At which biaxial strain in the (0001) plane does the volume per atom of W2Mo2Se5S3 (P3m1) reach 18.01 Å³, within 0.04 Å³? Calculations with PET-OMAD-S+D3(BJ) in UPET 0.3.1 answer this. For this question the available settings are -1.6, -0.8, 0, +0.8 and +1.6 %, and the answer must be drawn from among them.

We begin at +1.6 % and obtain 18.24 Å³. It helps here to recall that stretching a crystal usually gives it more volume. The value obtained so far is too high, so the next run uses 0 %, on the side this indicates, and yields 17.81 Å³.

A straight line through the last two runs reaches the target at about +0.74 %. The nearest setting available is +0.8 %, which gives 18.02 Å³. The result meets the target of 18.01 Å³ within the tolerance, which ends the search after three runs.